The task is to find the share of S replaced by Se that puts the band gap of Li3SbS3 (R-3) at 1.84 eV, with a tolerance of 0.02 eV. We calculate with PBEsol, using VASP. The available settings are 0, 16.7, 50, 83.3 and 100 %. There are no runs at any other setting.

We start at 0 %. That gives 2.01 eV. We started at one end of the settings and landed too high. So the search continues on the only side left, with 16.7 %, giving 1.94 eV. On a straight line through the last two results, the target sits at about 41 %. At 50 %, the nearest setting, we get 1.83 eV. That meets the target of 1.84 eV within the tolerance, which ends the search.

All runs so far, in the sequence in which they were made, are collected below.

```
share replaced (%),band gap (eV)
0,2.01
16.7,1.94
50,1.83
```